Target band gap of GaInP2 (R3m): search over biaxial strain in the (0001) plane

The biaxial strain in the (0001) plane at which the band gap of GaInP2 (R3m) comes to 0.586 eV, within 0.009 eV, is sought. Calculations were performed with PBE in VASP. No settings other than -2, -1, 0, +1 and +2 % were considered in the calculations.

The first run, at +1 %, gives 0.480 eV. As the value is too low and a single run gives no direction, a further run at 0 % is required. It gives 0.531 eV. The last two runs, joined by a straight line, place the target at about -1.1 %. At -1 %, the nearest setting available, 0.581 eV is obtained. This value lies within the tolerance, so the search was concluded after three runs.